The aim is to find the biaxial strain in the (0001) plane at which Cs2In2Br3F3 (R3m) has an effective electron mass of 0.68 mₑ, to within 0.01 mₑ. Each trial setting is calculated with PBE using CP2K. All calculations start from structures previously relaxed with LDA. Runs are available at 0, +1.2, +2.4 and +3.6 % and at no other settings.

The first run, at 0 %, gives 0.60 mₑ.

With the starting setting at the edge of what is available and its result below the target, the search can only proceed in one direction. It moves to +2.4 %, where the calculation returns 0.67 mₑ. With this result inside the tolerance, we stop after two runs.